# Volume per atom of Li3Ag (Fm-3m) as a function of biaxial strain in the (001) plane

At which biaxial strain in the (001) plane does Li3Ag (Fm-3m) reach a volume per atom of 16.191 Å³, within 0.005 Å³? Runs with PBEsol in VASP answer this. The grid of settings is fixed at 0, +0.8, +1.6 and +2.4 %, so every run has to use one of these.

At 0 % the result is 16.138 Å³. As stretching a crystal usually gives it more volume, a value that is too low calls for a step toward +0.8 %. That run gives 16.189 Å³. This result is close enough to 16.191 Å³, and the search ends.